Task: set the strain along [0001] under uniaxial stress so that the volume per atom of MoN (NiAs type) is 9.722 Å³, within 0.005 Å³. Method: LDA. Program: CP2K 2026.2. Calculations can be done at 0, +0.75, +1.5 and +2.25 % and at no other setting.

First run at 0 %. Result: 9.691 Å³. Result so far: too low. From physics, stretching a crystal usually gives it more volume. The search therefore continues with +1.5 %, which gives 9.757 Å³. The last two runs define a straight line. It meets the target near +0.70 %. The closest setting is +0.75 %, which gives 9.722 Å³. This matches 9.722 Å³ within the tolerance. The search stops after three runs.